**Setting the density of states near the Fermi level of TiW2CN2 (P-6m2) by adjusting the thickness of a film with (11-20) faces**

This page records a search for the thickness of a film with (11-20) faces at which the density of states near the Fermi level of TiW2CN2 (P-6m2) comes to 0.56 states/eV per atom, with a tolerance of 0.01 states/eV per atom. All runs use PBEsol in VASP. The set of possible runs is fixed: 4.3, 5.7, 7.2 and 8.6 Å.

We start at 5.7 Å, which gives 0.69 states/eV per atom. That is too high, and a single run does not show which way to go, so a second run is made at 4.3 Å. It gives 0.77 states/eV per atom. Since the last step took the result further from the target, we go the other way to 7.2 Å. The result is 0.56 states/eV per atom. This meets the target of 0.56 states/eV per atom within the tolerance, so no further runs are needed.